**Finding the biaxial strain in the (0001) plane that gives Ga3InO6 (R3) a wanted band gap**

Our aim is to tune the biaxial strain in the (0001) plane until the band gap of Ga3InO6 (R3) equals 3.49 eV within 0.04 eV, with every step computed using HSE06@PBE in GPAW. The structures used here were not relaxed with the same method but had been relaxed beforehand with LDA. For this question we are restricted to runs at -1.5, 0, +1.5 and +3 %.

Starting at 0 %, we obtain 4.06 eV. So far the value is above the target. To learn which way to go, we make a second run at +3 %, and it returns 3.50 eV. This lies within the tolerance of the target, so the search ends here.